## How the share of As replaced by P sets the band gap of CdAs2 (I4_122)

Suppose we need the band gap of CdAs2 (I4_122) to be 0.300 eV, to within 0.030 eV. At which share of As replaced by P does that happen? Calculations with LDA in CP2K can tell us. Keep in mind that runs can only be done at the following settings: 0, 25, 50, 75 and 100 %.

At 25 %, the first run comes out at 0.384 eV. Too high so far. One run is not enough to tell the direction, so the next calculation is at 0 %, giving 0.250 eV. Since 0 % and 25 % are neighbouring settings and their results lie on opposite sides of 0.300 eV, there is nothing in between to try, and neither result is within the tolerance. The best we can report is 0 %, with 0.250 eV. Linear interpolation between the two gives about 9 % as the point where the target would be reached.